## Dependence of the transverse strain of MoP (P6_3/mmc) on strain along [1-100] under uniaxial stress

Calculations with r2SCAN, carried out in the unnamed code, are used to find the strain along [1-100] under uniaxial stress that brings the transverse strain of MoP (P6_3/mmc) to 0.381 %, within 0.070 %. Runs exist for -3, -1.5, +1.5 and +3 % only.

Starting at -3 % yields 0.740 %. Given that a crystal that is stretched in one direction usually shrinks across it, and that the present result is too high, the search continues with +1.5 %. The value there is -0.341 %. The last two runs, joined by a straight line, point to roughly -1.5 %. -1.5 % is the closest setting available and yields 0.359 %. Here the result is close enough to 0.381 % to fall within the tolerance, which ends the search.